We have 12 bismuth-doped crystals, and we want the one whose change in volume per atom comes to 1.02 %, give or take 0.10 %. Each candidate gets its own MACE-MPA-0 calculation in MACE 0.3.16. Here is the distance to the site's neighbours for each candidate, known from earlier calculations:

| candidate | crystal structure | defect | mean distance to neighbours (Å) |
|---|---|---|---|
| HfSnO4 | Cmmm | Bi-doped, +3% biaxial strain in the (001) plane, cell of 24 atoms | 2.2464 |
| HfTeF2 | P4/mmm | Bi-doped, cell of 32 atoms | 2.3207 |
| Pb7Se2S5 | P-1 | Bi-doped, cell of 28 atoms | 2.9205 |
| AlAs | zinc blende | Bi-doped, cell of 54 atoms | 2.7049 |
| GaNi3 | Cu3Au type | Bi-doped, cell of 32 atoms | 2.6378 |
| GeO2 | P4_2/mnm | Bi-doped, cell of 24 atoms | 2.1178 |
| Zn3Be2Te3Se2 | R3m | Bi-doped, cell of 30 atoms | 2.6591 |
| Li2ZnSnSe4 | I-4 | Bi-doped, cell of 32 atoms | 2.8535 |
| CaRuPb2O6 | R-3 | Bi-doped, cell of 30 atoms | 2.3955 |
| BeS | zinc blende | Bi-doped, cell of 54 atoms | 2.3710 |
| BeSiN2 | Pna2_1 | Bi-doped, cell of 64 atoms | 2.1472 |
| SiB3 | Imma | Bi-doped, cell of 64 atoms | 2.1799 |

Earlier results give a useful rule for bismuth-doped crystals: where the distance to the site's neighbours is larger, the change in volume per atom is mostly smaller. We let this guide the choice.

The first candidate is Bi-doped SiB3, which gives 1.64 %. The result exceeds the target, so a larger distance to the site's neighbours is needed. Bi-doped HfSnO4 has 2.2464 Å and gives 1.73 %. Bi-doped HfSnO4 doesn't follow the rule of thumb, since its result lies further from the target. So there is more to it than the distance to the site's neighbours. Being too high, the result led to the choice of Bi-doped HfTeF2, a crystal with a larger distance to the site's neighbours of 2.3207 Å, which yielded 3.62 %. That went the wrong way: Bi-doped HfTeF2 took us away from the target. The distance to the site's neighbours is only a rough guide. As the value exceeds the target, the next candidate should have a larger distance to the site's neighbours. This is Bi-doped AlAs, at 2.7049 Å, which gives 0.98 %. This result is close enough to 1.02 %, which makes it the crystal we were after.